The question is at which pressure the minimum direct gap of H4C8N (P-1) comes to 1.30 eV, within 0.02 eV. It was answered by calculations with LDA using VASP. The geometries were taken from an earlier relaxation with HSE06+D3. Results can be obtained at 0, 1, 2, 3 and 4 GPa, and at no other settings.

The calculation at 0 GPa, the first of the series, gave 1.57 eV. With the first run placed at the end of the range and its value found to be too high, the settings on one side were excluded. The calculation at 2 GPa followed and gave 1.37 eV. A linear estimate from the last two runs places the target near 2.7 GPa. The run was made at 3 GPa, the closest setting available, and gave 1.30 eV. This lies within the tolerance, and the search was ended after three runs.